Selecting among crystals that contain selenium by band gap

This section looks for one among 11 crystals that contain selenium with a band gap of 2.09 eV, within 0.04 eV. Candidates are calculated one at a time with HSE06@PBE in GPAW. The crystal structures had been relaxed with r2SCAN+D3(BJ) before these calculations. The table lists each candidate with its mean atomic mass, which is already known.

```
candidate            mean atomic mass (u)
Sb4Se3S3 (P2_1/m)                    82.0
ZrHf3Se8 (P-1)                      104.9
HfSeS (P2/m)                         96.5
Ga4In4Se7S (Pm)                      82.7
AgBiP2Se6 (R-3)                      85.3
AlGa4InSe3S3 (Cm)                    62.8
MoTeSe (P-3m1)                      100.8
Al2Ga6Te3Se3S2 (Pm)                  72.3
Ga2SeS (P-3m1)                       62.6
MoSe2 (R3m)                          84.6
HfSeS (R3m)                          96.5
```

For crystals that contain selenium, a higher mean atomic mass mostly goes with a smaller band gap. The search uses this as a guide.

The search begins with AgBiP2Se6, which gives 1.98 eV. Since this is too low, Sb4Se3S3 is chosen next. Its mean atomic mass, 82.0 u, is lower. It gives 1.32 eV. For Sb4Se3S3, the value moved away from the target, against the rule. The mean atomic mass alone does not decide the result. The search continues. To bring the result up, we choose Ga2SeS, whose mean atomic mass is lower at 62.6 u. The calculation gives 2.10 eV. This crystal fits. Three runs were made in all.